### Finding a suitable band gap among crystals that contain calcium

The task was to find which of 15 crystals that contain calcium had a band gap of 1.08 eV, within 0.20 eV. The band gap was calculated with r2SCAN in the unnamed plane-wave code for one candidate at a time. The table below lists the mean nearest-neighbour distance of each candidate, taken from earlier calculations.

| candidate | structure | mean nearest-neighbour distance (Å) |
|---|---|---|
| CaAlAsO | P6_3mc | 2.0759 |
| CaHfAl2O6 | P4/mmm | 1.9621 |
| Ca2Ga2O5 | Ima2 | 1.9715 |
| Ca2Ti2O5 | P4/mmm | 2.0915 |
| CaCO3 | R-3c | 1.5007 |
| SrCaTiSnO6 | Pmm2 | 2.0518 |
| Ba2SrCaO8 | Immm | 1.8605 |
| CaPd2Si2 | I4/mmm | 2.5780 |
| SrCa5Nb2O8 | I4/mmm | 2.3317 |
| CaMg2AsN | C2/m | 2.2417 |
| Ca3MgO4 | P4/mmm | 2.2355 |
| CaAlGe | P-6m2 | 2.7260 |
| CaCu2Sn2 | I4/mmm | 2.7443 |
| CaSn2PbO6 | P4/mmm | 2.1816 |
| Sr2CaTi3O9 | P4/mmm | 2.0983 |

Earlier results for crystals that contain calcium showed that those with a larger mean nearest-neighbour distance mostly had a smaller band gap, and this was used to guide the choice of candidates. The search began with Sr2CaTi3O9. Its band gap came out as 2.28 eV. This was too high, so a crystal with a larger mean nearest-neighbour distance was chosen next: CaMg2AsN, whose mean nearest-neighbour distance was 2.2417 Å. It gave 1.00 eV. Since this was close enough to 1.08 eV, this crystal was the one looked for and the search ended after two runs.